We look for a surface energy of 0.449 J/m², within 0.006 J/m², among 9 films with (100) faces that contain selenium. Each candidate gets its own PET-OMat-S+D3(BJ) calculation in UPET 0.3.1. Earlier calculations give the mean nearest-neighbour distance for each candidate. The values are listed below.

```
candidate        crystal structure    film  mean nearest-neighbour distance (Å)
GaInAg2Se4(100)                I-4   9.0 Å                               2.4611
Hg5Te3Se2(100)                  C2  15.4 Å                               2.6580
Cd5Te2Se3(100)                Imm2   4.5 Å                               2.6401
Zn2SeS(100)                 Pmn2_1   3.9 Å                               2.3014
MgCd2Se3(100)                I-4m2   8.6 Å                               2.5776
In4Se3(100)                   Pnnm  12.1 Å                               2.7813
Zn4CdSe5(100)                I-4m2   8.1 Å                               2.4394
ZnCd2SeS2(100)                Imm2   4.1 Å                               2.3662
Hg3Te2Se(100)                I-4m2   6.8 Å                               2.7364
```

For films with (100) faces that contain selenium, mean nearest-neighbour distance and surface energy mostly move in opposite directions in earlier results. A larger mean nearest-neighbour distance thus points to a lower surface energy. This rule is limited to films with (100) faces that contain selenium. GaInAg2Se4(100) is calculated first and gives 0.735 J/m². The result is above the target, so we pick a crystal with a larger mean nearest-neighbour distance. This is In4Se3(100), with 2.7813 Å. It yields 0.448 J/m². In4Se3(100) gives 0.448 J/m² and meets the target. The search needed two runs.